**Looking through films that contain magnesium for a given electron affinity**

We look for an electron affinity of 3.70 eV, to within 0.10 eV, among 13 films that contain magnesium, calculating the candidates one by one with r2SCAN in VASP 6.6.1. The calculations start from structures that had already been relaxed with PBEsol. The table below gives the band gap for each candidate, as obtained in earlier calculations.

\begin{tabular}{lrrr}
\hline
candidate & crystal structure & film & band gap (eV) \\
\hline
MgSnS2(001) & – & 10 Å, Sn at the surface & 0.936 \\
MgZnPI(11-20) & P3m1 & 8.5 Å & 2.056 \\
MgGeO3(0001) & R-3 & 4.6 Å & 3.975 \\
MgF2(001) & rutile & 10.7 Å & 6.945 \\
Mg2Sn(110) & antifluorite & 11.9 Å & 0.163 \\
MgO2(11-20) & R-3m & 4.8 Å & 2.515 \\
MgS2(11-20) & R-3m & 5.9 Å & 1.468 \\
MgCdTeS(11-20) & R3m & 6.5 Å & 2.397 \\
MgSnO2(010) & P2\_1/m & 3.5 Å & 2.163 \\
MgSe(11-20) & wurtzite & 10.5 Å & 3.487 \\
MgHgTeSe(11-20) & R3m & 8.9 Å & 1.611 \\
KMg3Tl2Bi3(100) & – & 7 Å, Tl at the surface & 0.467 \\
Mg3Zn2O5(001) & Immm & 22.5 Å & 1.882 \\
\hline
\end{tabular}

Within films that contain magnesium, earlier results show the band gaps and electron affinities mostly moving in opposite directions, with a larger band gap usually meaning a smaller electron affinity. This is what guides our choice.

We start with MgO2(11-20), which gives 1.92 eV. Since this falls short, the next candidate should have a smaller band gap. We take Mg2Sn(110), with 0.163 eV, and get 3.74 eV. Its value matches the target of 3.70 eV within the tolerance, so this is the crystal the search was meant to find.